A crystal with a minimum direct gap of 2.4 eV, within 0.1 eV, is sought among 8 crystals that contain lanthanum. One candidate at a time is calculated with PW91 in SIESTA. All crystal structures had previously been relaxed using PBE.

The candidates and their known mean atomic masses are listed below.

```
candidate  structure  mean atomic mass (u)
La4Ti3O12        R-3                  46.9
RbLaZr2O6       Amm2                  50.3
LaSc2AlO6         R3                  35.2
LaAgSO          P3m1                  73.7
LaScAl2O6      P-3m1                  33.4
SrLa2SnO6        R32                  58.0
LaAlO3        I4/mcm                  42.8
LaScGaN3        P3m1                  49.3
```

We rely on a trend found in earlier results for crystals that contain lanthanum. A higher mean atomic mass there mostly comes with a smaller minimum direct gap. This trend informs which candidate to try. The first candidate is LaSc2AlO6, with a minimum direct gap of 4.3 eV. This result is too high, so the next candidate should have a higher mean atomic mass. It is RbLaZr2O6, with a mean atomic mass of 50.3 u, and gives 3.5 eV. The last two results, joined by a straight line, point to a mean atomic mass of about 71.1 u. LaAgSO is nearest among those left (73.7 u) and gives 0.3 eV. From a straight line through the last two results, the target lies at a mean atomic mass of about 58.3 u. The next candidate is SrLa2SnO6, with 58.0 u. Its result is 1.7 eV. The search ended without a match after four runs. Based on the results so far and the search rule, the sought crystal should have a mean atomic mass between 50.3 u and 58.0 u. None of the untried candidates falls in this range. The closest result was that of SrLa2SnO6, with 1.7 eV.